Selecting a crystal by mean nearest-neighbour distance from crystals that contain tin

The task is to find, among 11 crystals that contain tin, one with a mean nearest-neighbour distance of 1.9776 Å within 0.0300 Å. Candidates are calculated one by one with CHGNet 0.3.0 in the chgnet package. The mean atomic mass of the candidates, known in advance, is listed below.

```
candidate,structure,mean atomic mass (u)
BaCaSn2O6,P4/mmm,51.08
CsSnF3,cubic perovskite,61.72
Sr2MnSnO6,P-3m1,44.49
SnPb2O4,P4_2/mbc,85.30
Si3SnO8,Pmmm,27.58
Si3Sn,P2_1/m,50.74
SiGe2SnO8,P-1,35.00
SnO,rock salt,67.35
GeSn2C,Pmn2_1,80.52
Mg4TiSnO8,F-43m,27.98
CaSnO3,cubic perovskite,41.36
```

Earlier results for crystals that contain tin show that those with a higher mean atomic mass mostly have a larger mean nearest-neighbour distance. This guides the choice among the candidates.

1. The first candidate is Sr2MnSnO6, with a mean nearest-neighbour distance of 2.1071 Å.
2. To lower the result, a crystal with a lower mean atomic mass is taken: CaSnO3 (41.36 u). Its result is 2.2018 Å.
3. The result for CaSnO3 moved away from the target, against the rule of thumb, so the mean atomic mass is not all that counts. Since the value lies above the target, Mg4TiSnO8 is chosen next for its lower mean atomic mass of 27.98 u. It yields 1.9685 Å.

This crystal meets the target of 1.9776 Å within the tolerance and is the one that was looked for.